Which of 11 crystals of space group Imm2 has a Young's modulus of 96 GPa, within 10 GPa? The Young's modulus is calculated with GFN1-xTB in tblite 0.8.0 for one candidate at a time.

Listed below is the volume per atom of each candidate, taken from earlier calculations.

```
candidate  volume per atom (Å³)
In7As2P5                   27.0
Ga2In3P5                   24.4
Al5AsP4                    21.5
Al2InP3                    23.0
In5AsP3N                   24.7
Si4SnC5                    11.6
Ga5SbAs4                   25.0
B5P3N2                      9.3
Ge9Sn                      25.0
W3MoSe2S6                  17.6
SiGe2Sn3                   28.1
```

The choice is guided by earlier results for crystals of space group Imm2: in these, a larger volume per atom mostly comes with a lower Young's modulus. The search starts with In7As2P5, which gives 59 GPa. That is too low, so a crystal with a smaller volume per atom comes next: Ga5SbAs4, whose volume per atom is 25.0 Å³. It gives 72 GPa. On a straight line through the two latest results, the target lies near a volume per atom of 21.3 Å³. Among the remaining candidates, Al5AsP4 (21.5 Å³) is closest and yields 93 GPa. The crystal thus meets the target within the tolerance, and the search ended.